A search of crystals that contain lead for a chosen minimum direct gap

Which of 11 crystals that contain lead comes to a minimum direct gap of 0.83 eV, give or take 0.10 eV? To find out, PBE calculations in Quantum ESPRESSO are run for one candidate at a time. Values of the formation energy from earlier calculations are available for all candidates and are shown below.

| candidate | structure | formation energy (eV/atom) |
|---|---|---|
| RbPbIBr2 | P4/mmm | -1.253 |
| Cs2LiPb3I9 | P-3m1 | -0.985 |
| BaPbCl2F2 | R-3m | -2.311 |
| Ba2TiPbO6 | Amm2 | -2.374 |
| CaPbSe2 | P4/mmm | -1.289 |
| CaPbO2 | Pmma | -1.909 |
| Cs2PbF6 | Fm-3m | -2.425 |
| SnPb6Te6Se | R3m | -0.415 |
| Sr3PbF8 | Cmmm | -3.552 |
| SrZrHfPbO6 | F-43m | -2.888 |
| Pb8Te3Se4S | P3m1 | -0.398 |

Earlier results for crystals that contain lead point to a tendency for the minimum direct gap to be smaller when the formation energy is higher, and the search makes use of this.

1. The search opens with SrZrHfPbO6, for which the result is 3.11 eV.
2. That is too high, so a crystal with a higher formation energy is chosen next: CaPbSe2, whose formation energy is -1.289 eV/atom. It gives 0.76 eV.

This meets the target of 0.83 eV within the tolerance, so this crystal is the match, after two runs.